### Search over strain along [0001] under uniaxial stress for a target uniaxial stress of FeBO3 (R-3c)

For FeBO3 (R-3c), the question is which strain along [0001] under uniaxial stress gives a uniaxial stress of 2.266 GPa within 0.400 GPa. Each run is an r2SCAN calculation in VASP 6.6.1. The answer is limited to the computed settings, which are -2, -1, +1 and +2 %.

Starting at -2 %, the run gives -4.208 GPa. The last result is too low. As more stretching needs more tensile stress, the next candidate is +1 %, whose run gives 2.002 GPa. The result lies within the tolerance, and the search stops here.